At which pressure does the change in volume per atom of Si5Ge (Imm2) come to −6.315 %, within 0.300 %? This is determined below with PBEsol in GPAW 26.7.0. The settings considered here are restricted to 2, 4, 6 and 8 GPa.

An initial run is made at 8 GPa and results in −7.287 %. The first calculation used the setting at one end of the range and gave a value below the target. The search was accordingly restricted to the remaining side, where 4 GPa yielded −3.993 %.

A linear estimate from the last two runs places the target near 6.8 GPa. The closest setting available is 6 GPa, and it yields −5.712 %. The target of −6.315 % lies between the results for the neighbouring settings 6 GPa and 8 GPa, but neither result falls within the tolerance. The closest is 6 GPa, with −5.712 %. Linear interpolation between the two results places the target at about 6.8 GPa.